Screening of crystals that contain sulfur for a given cohesive energy

This search looks for a cohesive energy of 4.026 eV/atom, within 0.050 eV/atom, among 11 crystals that contain sulfur. Each candidate is calculated in turn with RPA@HF in VASP. Before computing these properties, we relaxed each structure with r2SCAN.

For guidance, the known mean atomic mass of each candidate appears below.

| candidate | structure | mean atomic mass (u) |
|---|---|---|
| SnS2 | I-42d | 60.9 |
| LiAlS2 | I-42d | 24.5 |
| AgGaS2 | P3m1 | 60.4 |
| AlPSe2S2 | C2 | 46.7 |
| In2TeS4 | I4/m | 69.4 |
| CuCSN | R3m | 30.4 |
| MgCdSeS | Pmm2 | 61.9 |
| CuBS2 | I-42d | 34.6 |
| AgCSN | R3m | 41.5 |
| AuCSN | R3m | 63.8 |
| TeSO6 | R-3 | 32.0 |

Previous results on crystals that contain sulfur indicate that the cohesive energy is mostly lower where the mean atomic mass is higher. The search relies on this trend.

Our first candidate, AgCSN, yields 3.863 eV/atom. The result undershoots. A lower mean atomic mass should help, so we take CuBS2 (34.6 u). It returns 3.953 eV/atom. The last two results define a straight line. It meets the target at a mean atomic mass of roughly 29.0 u. We take CuCSN (30.4 u), the nearest candidate left, and obtain 4.072 eV/atom. The search is complete after three runs, as this crystal meets the target within the tolerance.